Screening crystals that contain selenium for a target volume per atom

Target: a volume per atom of 30.46 Å³, within 0.40 Å³, among 11 crystals that contain selenium. Calculations run one candidate at a time, with r2SCAN in VASP. Each candidate is listed with its mean atomic mass, which is already known.

| candidate | mean atomic mass (u) |
|---|---|
| CaSe (rock salt) | 59.5 |
| PbSe (zinc blende) | 143.1 |
| Zn4Se3S (P-43m) | 66.3 |
| MoSe2 (P6_3/mmc) | 84.6 |
| Ga3Se (Cu3Au type) | 72.0 |
| MgSe (rock salt) | 51.6 |
| TaSeS (P3m1) | 97.3 |
| Bi2Se3 (R-3m) | 131.0 |
| SnSe2 (rutile) | 92.2 |
| Ti3Se (Cu3Au type) | 55.6 |
| KScSe2 (P4/nmm) | 60.5 |

In crystals that contain selenium, mean atomic mass is a useful guide, since earlier results mostly pair a higher mean atomic mass with a larger volume per atom.

KScSe2 is calculated first and gives 26.59 Å³.

That is below the target, so the next candidate should have a higher mean atomic mass: MoSe2, whose mean atomic mass is 84.6 u. It gives 21.16 Å³.

MoSe2 breaks the rule of thumb: its result lies further from the target. The mean atomic mass does not settle everything, and the search continues. To raise the result, the next crystal has a higher mean atomic mass: Bi2Se3, at 131.0 u. Its calculation gives 30.20 Å³.

This is the crystal sought, and the search ends.